**Screening crystals that contain indium by mean nearest-neighbour distance**

The question is which of 12 crystals that contain indium has a mean nearest-neighbour distance of 2.8675 Å, within 0.0300 Å. The mean nearest-neighbour distance is calculated with r2SCAN in the unnamed plane-wave code, one candidate at a time. For each candidate, the table gives the mean atomic mass, which is known in advance.

```
candidate    structure  mean atomic mass (u)
Al5InN6           P31m                 27.81
Sc4AlInN6           C2                 33.81
AlIn4As2P3         R3m                 72.90
Ta4InTe4Se4      F-43m                128.07
La2AlInO6          R-3                 51.56
In2Au2SnSb       P-4m2                144.01
Sr2VInS6          Pmm2                 53.34
GaInN2            P3m1                 53.14
YIn4N5          I4/mmm                 61.82
Al2In4AsP5        Pmm2                 61.92
InAgPdRe         F-43m                128.83
In4AsP3           Amm2                 78.39
```

For crystals that contain indium, earlier calculations indicate that where the mean atomic mass is higher, the mean nearest-neighbour distance is mostly larger as well. This trend steers the search.

The search opens with Ta4InTe4Se4, for which the result is 2.6080 Å. That is too low, so a crystal with a higher mean atomic mass is chosen next: In2Au2SnSb, whose mean atomic mass is 144.01 u. It gives 2.8815 Å. The result lies within the allowed deviation from the target, and this crystal ends the search.